The task is to find, among 10 crystals of space group C2/m, one whose maximum zone-centre phonon frequency without LO shift equals 1923 cm⁻¹ within 60 cm⁻¹. Each candidate is calculated in turn with the unnamed code at the r2SCAN+D3(BJ)-ATM level.

Earlier calculations have given the mean nearest-neighbour distance for every candidate. These values are collected below.

```
candidate  mean nearest-neighbour distance (Å)
CaC2                                    1.6844
ZrHf2S6                                 2.5436
AlCl3                                   2.3225
Nb2O5                                   1.8541
Sc4AlN5                                 2.1709
Sc4InN5                                 2.2204
BaC2                                    1.8185
AlGaO3                                  1.7982
MgSiO3                                  1.6934
ZnCd2C3N6                               1.4945
```

Earlier results for crystals of space group C2/m show that a larger mean nearest-neighbour distance mostly goes with a lower maximum zone-centre phonon frequency without LO shift. This is used to guide the choice of candidates.

Starting with AlCl3, the result is 449 cm⁻¹.

Too low a value calls for a smaller mean nearest-neighbour distance, and CaC2, with 1.6844 Å, is calculated next, yielding 1938 cm⁻¹.

The search is ended here, since this crystal is the one sought. It was found after two runs.